This memo describes a search for the share of Pb replaced by Hg at which PbTe (rock salt) has a volume per atom of 31.67 Å³, within 0.30 Å³. Each run is a calculation with r2SCAN in VASP. The available settings are limited to 0, 25, 50, 75 and 100 %, and no runs are possible between or beyond them.

Starting at 0 %, the calculation gives 34.89 Å³.

The starting setting sat at the edge of what is available, and the value it produced is too high. That leaves only settings on one side. Running 50 % next gives 31.78 Å³.

The value falls within the tolerance of the target, which completes the search in two runs.